Using SIESTA with LDA, we go through 11 crystals of space group R-3m that contain nitrogen, one at a time, to find a density of 9.5 g/cm³ within 0.2 g/cm³.

For every candidate, the mean atomic mass is already known and listed here.

\begin{tabular}{lr}
\hline
candidate & mean atomic mass (u) \\
\hline
ScInN2 & 47 \\
Hf3Nb2N5 & 79 \\
Ta2Nb3N5 & 71 \\
YGaN2 & 47 \\
In2CN & 64 \\
ZnSiN2 & 30 \\
Zr3Si3N8 & 34 \\
MgHfN2 & 58 \\
ScHfN2 & 63 \\
Sr2BrN & 67 \\
Ru2N & 72 \\
\hline
\end{tabular}

Earlier results for crystals of space group R-3m that contain nitrogen show that those with a higher mean atomic mass mostly have a higher density. We use this to guide the choice.

The first candidate is Ru2N, with a density of 11.2 g/cm³. Since the result is above the target, we pick a crystal with a lower mean atomic mass, namely ScHfN2 (63 u). It gives 9.5 g/cm³. That meets the target of 9.5 g/cm³, and this crystal is the one we were after.